For Mg2SiGeN4 (Pc), we search for the share of Mg replaced by Sn that brings the longitudinal speed of sound to 8.6 km/s. A result within 0.2 km/s counts as a match. The method is SevenNet-0, and the program is SevenNet 0.13.0. The runs are limited to 0, 25, 50, 75 and 100 %.

The first result, at 75 %, is 5.3 km/s. The value is too low. With only one run, we do not know which direction helps. We try 25 % next and get 7.1 km/s. The last step went the right way, but not far enough. So we go further, to 0 %. This gives 8.5 km/s. This is within the tolerance, and the search is finished.